Search among crystals that contain fluorine for a given longitudinal speed of sound

Which of 9 crystals that contain fluorine has a longitudinal speed of sound within 0.10 km/s of 7.41 km/s? Candidates are calculated one by one with PBEsol in VASP. The mean atomic mass is already known for every candidate and is listed below.

| candidate | mean atomic mass (u) |
|---|---|
| LiF (rock salt) | 13.0 |
| Cs2GeF6 (Fm-3m) | 50.3 |
| KF (rock salt) | 29.0 |
| Hg3PbF8 (Pm-3m) | 80.1 |
| Na4BrF3 (Pm-3m) | 28.6 |
| IrF3 (R-3c) | 62.3 |
| Cs2HF (P4/mmm) | 71.5 |
| K4H3F (Pm-3m) | 22.3 |
| NaF (rock salt) | 21.0 |

The candidates are crystals that contain fluorine. For such crystals that contain fluorine, earlier results link a higher mean atomic mass with a lower longitudinal speed of sound in most cases. The choice relies on this link. The first candidate is K4H3F, with a longitudinal speed of sound of 4.47 km/s. The result is too low, so the next candidate has a lower mean atomic mass: LiF, at 13.0 u. It gives 7.38 km/s. This is within the tolerance. The search ends after two runs with this crystal.